Here we search among crystals. There are 13 crystals that contain selenium to choose from. We want a band gap of 4.1 eV (within 0.1 eV). Each calculation uses GPAW with PBE0@PBE and covers one candidate. The crystal structures were relaxed beforehand, with PBE.

Each candidate's mean atomic mass is known in advance. The table gives it:

| candidate | structure | mean atomic mass (u) |
|---|---|---|
| Bi2SeO2 | I4/mmm | 105.8 |
| Cd2PbSe2S | P-3m1 | 103.7 |
| MgPb4Se2S3 | Cm | 110.7 |
| Sn4SeS7 | R3m | 64.9 |
| Ge4Se5S3 | C2 | 65.1 |
| SiSe2 | I-42d | 62.0 |
| NaLaSeO | R3m | 64.2 |
| Pb6SeS5 | C2/m | 123.5 |
| MgPbTeSe | P3m1 | 109.5 |
| ZnPbTeSe | P3m1 | 119.8 |
| Cd4Te3Se | P3m1 | 113.9 |
| ZnCdSeS | I2_12_12_1 | 72.2 |
| Cs2Se3 | Cmc2_1 | 100.5 |

For crystals that contain selenium, past results show a trend. When the mean atomic mass is higher, the band gap is mostly smaller. We let this guide the search.

First up: MgPbTeSe. We get a band gap of 2.0 eV. To bring the value up, the next candidate has a lower mean atomic mass: SiSe2 (62.0 u). The result is 4.1 eV. We have found the crystal we were looking for. The search is over.